## Reaching a target density in LiLaTi2O6 (I-42m) by varying the pressure

The task is to find the pressure that brings the density of LiLaTi2O6 (I-42m) to 5.032 g/cm³, within 0.010 g/cm³. Each run is a PBEsol calculation in VASP. Runs are available only at 0, 3, 6 and 9 GPa.

At 3 GPa, the first run yields 5.120 g/cm³. So far the value is too high. We know that pressure raises the density. The search therefore moves to 0 GPa. The result is 5.032 g/cm³. This falls within the tolerance. No further runs are needed.